Search over isotropic strain for a set shortest interatomic distance of ZnO (wurtzite)

Aim: find the isotropic strain at which ZnO (wurtzite) has a shortest interatomic distance of 1.917 Å (tolerance 0.007 Å). Method: PBE, run in the unnamed code. Only -5.03, -4.77, -2.94, -0.75, 0 and +0.15 % can be run, and nothing else is available.

Starting at 0 % gives 1.999 Å. -4.77 % next, because the value is too high and stretching the lattice lengthens the bonds. Result: 1.904 Å. Between -4.77 % and 0 % the target must be crossed, so -0.75 % next. Result: 1.984 Å. With the target between the values at -4.77 % and -0.75 %, the next run is at -2.94 %. That gives 1.940 Å. Result: no setting found. -4.77 % and -2.94 % bracket the target of 1.917 Å but both miss it by more than the tolerance, and no setting lies between them. Best is -4.77 % (1.904 Å). Linear estimate for the target: about -4.11 %.

The table below gives every run, in the order carried out.

| strain (%) | shortest distance (Å) |
|---|---|
| 0 | 1.999 |
| -4.77 | 1.904 |
| -0.75 | 1.984 |
| -2.94 | 1.940 |